The lattice parameter a of Si4GeC3 (Pmm2) as a function of pressure

At which pressure does the lattice parameter a of Si4GeC3 (Pmm2) reach 2.749 Å, within 0.003 Å? This is answered by calculations with LDA in SIESTA 5.4.2. The setting can take only the values 0, 2, 4, 6 and 8 GPa, and each run uses one of these.

At 2 GPa, the starting point, the result is 2.782 Å.

The value so far is too high. Since pressure usually shortens the lattice parameters, the next setting is 4 GPa, which gives 2.766 Å.

A linear estimate gives about 6.1 GPa. The next run uses the nearest available setting, 6 GPa, and yields 2.751 Å.

Since this value is within the tolerance, no further run is needed. In total, the search took three runs.